A search was made among 11 crystals of three elements for a maximum zone-centre phonon frequency without LO shift of 604 cm⁻¹, within 30 cm⁻¹, with each candidate calculated in turn using PBE in VASP.

Values of the volume per atom for each candidate were available from earlier calculations and are listed in the following table.

<table>
<tr><th>candidate</th><th>structure</th><th>volume per atom (Å³)</th></tr>
<tr><td>CaReH9</td><td>P6_3/mmc</td><td>8.361</td></tr>
<tr><td>Zr3HfO8</td><td>P2</td><td>12.655</td></tr>
<tr><td>AlFe2Co3</td><td>P4/mmm</td><td>11.571</td></tr>
<tr><td>TaRuO4</td><td>Cmmm</td><td>11.531</td></tr>
<tr><td>WSnO5</td><td>Pmn2_1</td><td>14.499</td></tr>
<tr><td>Cs4SnO4</td><td>C2/c</td><td>27.544</td></tr>
<tr><td>Ba3SiSe</td><td>Pm-3m</td><td>46.478</td></tr>
<tr><td>MgZnS2</td><td>P-4m2</td><td>21.614</td></tr>
<tr><td>Cd2AsF</td><td>P-6m2</td><td>23.720</td></tr>
<tr><td>CaMn2Sb2</td><td>P-3m1</td><td>25.701</td></tr>
<tr><td>Si3PbC4</td><td>P3m1</td><td>12.336</td></tr>
</table>

Earlier results for crystals of three elements showed that those with a larger volume per atom mostly had a lower maximum zone-centre phonon frequency without LO shift, and this guided the choice of candidates.

The first candidate was Ba3SiSe, whose maximum zone-centre phonon frequency without LO shift came out as 184 cm⁻¹.

To raise the result, a candidate with a smaller volume per atom was selected, namely Cs4SnO4 (27.544 Å³). It gave 585 cm⁻¹.

This crystal matched the target of 604 cm⁻¹, and the search ended after two runs.